This search varies the pressure for WMo (Cmme). The target lattice parameter c is 8.91 Å, within 0.01 Å. Each run is a calculation with EAM in LAMMPS. Runs are possible only at 0, 3, 6 and 12 GPa.

Start at 0 GPa. The run gives 8.94 Å. Result so far: too high. From physics, pressure usually shortens the lattice parameters. The search therefore continues with 6 GPa, which gives 8.88 Å. A straight line through the last two runs reaches the target at about 3.0 GPa. The nearest available setting is 3 GPa. It gives 8.91 Å. This is within the tolerance. The search ends.